## Screening of crystals of space group P-4m2 that contain nitrogen for a set maximum atomic spin moment

Among 10 crystals of space group P-4m2 that contain nitrogen, a crystal with a maximum atomic spin moment of 2.03 μB, within 0.10 μB, is sought. Each maximum atomic spin moment comes from a PBE calculation in VASP, done one candidate after another. The table below lists the mean nearest-neighbour distance of each candidate, taken from earlier calculations.

```
candidate,mean nearest-neighbour distance (Å)
RbGaCuN2,2.243
Mn3NiN,2.050
KCrCuN2,2.157
RbAlCuN2,2.200
RbScFeN2,2.289
Mn3SnN,2.123
RbScCuN2,2.296
Cd2Co3Cu3N2,2.101
Mn3Fe3Sn2N2,2.116
RbMnCuN2,2.191
```

In earlier results for crystals of space group P-4m2 that contain nitrogen, crystals with a larger mean nearest-neighbour distance mostly show a smaller maximum atomic spin moment, and the candidates are chosen accordingly.

First, RbScCuN2 is calculated, giving 0.22 μB.

Since the result is too low, KCrCuN2 is chosen for its smaller mean nearest-neighbour distance (2.157 Å). It gives 2.08 μB.

The search is complete, since this crystal's result is within the tolerance.